Which of 10 crystals that contain copper has a maximum zone-centre phonon frequency without LO shift of 280.79 cm⁻¹, within 20.00 cm⁻¹? The maximum zone-centre phonon frequency without LO shift is calculated for one candidate at a time with r2SCAN in the unnamed plane-wave code.

For each candidate the mean atomic mass is known beforehand:

| candidate | mean atomic mass (u) |
|---|---|
| GaCuO2 (P6_3/mmc) | 41.3 |
| Cu2HgGeS4 (I-42m) | 66.1 |
| SrCuGe3 (I4mm) | 73.8 |
| TiCu3 (Cu3Au type) | 59.6 |
| NiCu2Hg (P4/mmm) | 96.6 |
| LiTaCu2S4 (P-42m) | 55.4 |
| CuBC4N4 (P-43m) | 17.8 |
| ZnCu2SnSe3S (Cm) | 72.5 |
| In2Cu (CdI2 type) | 97.7 |
| TiCuAg (P3m1) | 73.1 |

Among crystals that contain copper, a higher mean atomic mass has mostly gone with a lower maximum zone-centre phonon frequency without LO shift in earlier results. The choice of candidates follows this rule.

Calculation begins with ZnCu2SnSe3S, whose maximum zone-centre phonon frequency without LO shift is 308.62 cm⁻¹. The value is too high. SrCuGe3 is calculated next, because its mean atomic mass of 73.8 u is higher. The result is 219.24 cm⁻¹. To raise the result, TiCuAg, with a lower mean atomic mass of 73.1 u, is calculated next: 239.17 cm⁻¹. No untried candidate has a mean atomic mass between 72.5 u and 73.1 u, the interval in which the sought crystal is expected to lie according to the results so far and the rule guiding the search. The search therefore closed with ZnCu2SnSe3S as the closest case, at 308.62 cm⁻¹.